### Which of the crystals of space group Cmmm that contain germanium has the wanted shear modulus

We look for a crystal among 13 crystals of space group Cmmm that contain germanium with a shear modulus of 61.3 GPa. A result within 3.0 GPa counts. Each candidate is calculated on its own with PBEsol in VASP 6.6.1.

Below is the formation energy of each candidate. These numbers are from earlier calculations.

| candidate | formation energy (eV/atom) |
|---|---|
| HfGeO4 | -2.645 |
| Hf2SiGeO8 | -2.855 |
| SiGeSn2O8 | -1.952 |
| TiGe2SnO8 | -2.084 |
| Ge4TeSe3 | -0.187 |
| SiGeO4 | -2.284 |
| GeSnO4 | -1.736 |
| SiGe2PbO8 | -1.727 |
| ZrGe2SnO8 | -2.134 |
| TiNbGe2 | -0.411 |
| HfSiGe2O8 | -2.420 |
| Hf2GeSnO8 | -2.671 |
| HfGe2SnO8 | -2.178 |

I used a trend from earlier results for crystals of space group Cmmm that contain germanium. In these, a higher formation energy mostly comes with a lower shear modulus.

For HfGeO4, the first candidate, we get 115.8 GPa. This is too high. So we pick a crystal with a higher formation energy: SiGe2PbO8, with -1.727 eV/atom. It gives 107.7 GPa. The value is too high, so the next crystal needs a higher formation energy. We try TiNbGe2 (-0.411 eV/atom) and get 62.9 GPa. That matches the target of 61.3 GPa within the tolerance. The search ends with this crystal.